I looked for the biaxial strain in its plane that gives TaWTe4 (single layer) a film height of 3.822 Å, allowing 0.006 Å either way. The calculations use MS2 in GPAW. The available runs cover -2, -1, 0, +1 and +2 % and nothing in between.

The first run, at 0 %, gives 3.811 Å. That is too low, and one run does not tell me which way to go, so I try -2 % next. It gives 3.871 Å. The target lies between the results at -2 % and 0 %, so I run -1 %, between them. It gives 3.841 Å. This search has no successful setting. Between the neighbouring settings -1 % and 0 % the result passes the target of 3.822 Å, but neither run lands within the tolerance. I record 0 %, at 3.811 Å, as the closest. A straight line between the two results crosses the target at about -0.4 %.